Runs with rigid-ion Morse in LAMMPS search for the thickness of a film with (101) faces that brings the mean nearest-neighbour distance of SnO2 (rutile) to 2.012 Å, within 0.002 Å. Runs are possible only at 5.3, 8, 10.7 and 13.3 Å.

A first calculation at 5.3 Å returns 1.978 Å. Run one took an extreme setting and fell short. Settings on one side are all that is left. Trying 8 Å gives 1.997 Å. That step moved toward the target, not far enough. A run at 13.3 Å yields 2.013 Å. Here the search ends, since the result is within the tolerance.